The task is to find, among 14 crystals of two elements, one whose maximum zone-centre phonon frequency without LO shift is 412.53 cm⁻¹, within 20.00 cm⁻¹. I calculate candidates one by one with r2SCAN in the unnamed code.

The table below lists the mean nearest-neighbour distance of each candidate from earlier calculations.

```
candidate	structure	mean nearest-neighbour distance (Å)
SiGe	P6_3mc	2.3969
PtRh3	Cu3Au type	2.7115
HgS	zinc blende	2.5671
BaGe5	P6/mmm	2.7649
AuSn	NiAs type	2.8380
SiSe2	P3_221	2.2970
HgTe	zinc blende	2.8464
CaF2	Pnma	2.3103
SnO2	rutile	2.0593
InN	wurtzite	2.1613
NiSn	NiAs type	2.5628
CoCu	CsCl type	2.4383
CaF2	Pnnm	2.2467
Cd2Ge3	C2/m	2.7380
```

For crystals of two elements, earlier results show the maximum zone-centre phonon frequency without LO shift mostly falling as the mean nearest-neighbour distance rises. I use this to pick the next candidate.

I start with AuSn, which gives 155.57 cm⁻¹. The value is too low. Next is CoCu, with a smaller mean nearest-neighbour distance of 2.4383 Å, and it gives 271.81 cm⁻¹. That is too low, so I take a crystal with a smaller mean nearest-neighbour distance next: SiSe2, whose mean nearest-neighbour distance is 2.2970 Å. It gives 437.36 cm⁻¹. Going by a straight line through the last two results, the target lies near a mean nearest-neighbour distance of 2.3182 Å. The closest remaining candidate is CaF2 (Pnma), at 2.3103 Å, which gives 426.39 cm⁻¹. This meets the target 412.53 cm⁻¹ within the tolerance, and the search ends with this crystal.